**Energy of mixing of Al2GaInSb4 (Pm) as a function of share of Sb replaced by As**

Question: at which share of Sb replaced by As does the energy of mixing of Al2GaInSb4 (Pm) reach 26 meV/atom, within 2 meV/atom? The answer is obtained from PET-OMat-S calculations in UPET 0.3.1. Calculations are available only at 0, 25, 50 and 75 %.

At 0 %, the calculation yields 0 meV/atom. Run 1 was placed at a boundary setting and returned a value below the target. All remaining candidates lie on one side of it. The next run, at 25 %, returned 8 meV/atom. A straight line through the last two runs reaches the target at about 81 %. The nearest available setting is 75 %, which gives 37 meV/atom. A straight line through the last two results puts the target near 56 %. At 50 %, the nearest setting available, the value is 25 meV/atom. This satisfies the tolerance for the target value 26 meV/atom, and the search ends after four runs.